# Screening films that contain titanium for a required electron affinity

The task is to find which of 8 films that contain titanium has an electron affinity of 5.6 eV, within 0.1 eV. The electron affinity is computed with WC in GPAW 26.7.0, one candidate at a time. The structures used here were first relaxed with r2SCAN. The tabulated values were then calculated on those fixed structures. The table below lists the band gap of each candidate, taken from earlier calculations.

```
candidate       crystal structure    film  band gap (eV)
ZrTiO4(001)                  C2/m  21.7 Å           2.41
Sr2TiSnO6(100)               I4/m  11.2 Å           2.67
TiO2(100)                  rutile  11.5 Å           2.07
TiGeO4(010)                  Cmmm  13.0 Å           1.31
TiRuTe(110)          half-Heusler  10.7 Å           0.26
TiWO5(100)                 Pmn2_1   9.4 Å           0.97
TiSnS4(110)                  Imma  10.0 Å           0.85
TiSiO4(010)                Pmc2_1  15.3 Å           3.12
```

Earlier results for films that contain titanium show that those with a larger band gap mostly have a smaller electron affinity. We use this to guide the choice of the next candidate.

1. The first candidate is TiSiO4(010), and its electron affinity comes out at 3.4 eV.
2. Too low. We move to a crystal with a smaller band gap, namely TiGeO4(010) (1.31 eV), which gives 6.4 eV.
3. According to a straight line through the two most recent results, the target corresponds to a band gap of about 1.79 eV. The candidate closest to this value is TiO2(100), with 2.07 eV, and it produces 5.5 eV.

This is close enough to the target, and the search among the candidates ends here after three runs.